The ionisation energy as a criterion for choosing among films that contain magnesium

This section searches 9 films that contain magnesium for an ionisation energy of 6.3 eV, with a tolerance of 0.1 eV. The calculations use LDA in GPAW and proceed candidate by candidate. For each candidate, the band gap is already known from previous calculations. The table below shows these values.

| candidate | crystal structure | film | band gap (eV) |
|---|---|---|---|
| MgO(110) | zinc blende | 8.0 Å | 2.862 |
| Mg4CdO5(010) | Immm | 6.5 Å | 2.279 |
| Mg3Zn2O5(100) | C2/m | 17.1 Å | 0.148 |
| Mg2SeS(11-20) | R3m | 10.1 Å | 2.822 |
| Mg2SO(001) | – | 8 Å, S at the surface | 0.403 |
| MgSnO3(0001) | R-3 | 9.3 Å | 3.156 |
| MgS(10-10) | wurtzite | 13.9 Å | 3.150 |
| MgZn2CdO4(11-20) | P3m1 | 8.2 Å | 1.300 |
| MgSnSeS(11-20) | R3m | 3.9 Å | 2.197 |

The choice is guided by a trend seen in earlier results for films that contain magnesium. In these, the ionisation energy is mostly higher where the band gap is larger.

The first candidate is Mg4CdO5(010). Its ionisation energy comes out as 5.3 eV.

The result falls short of the target. We therefore turn to MgSnO3(0001), whose band gap of 3.156 eV is larger. Its value is 6.3 eV.

This meets the target of 6.3 eV within the tolerance. The crystal sought has been found after two runs.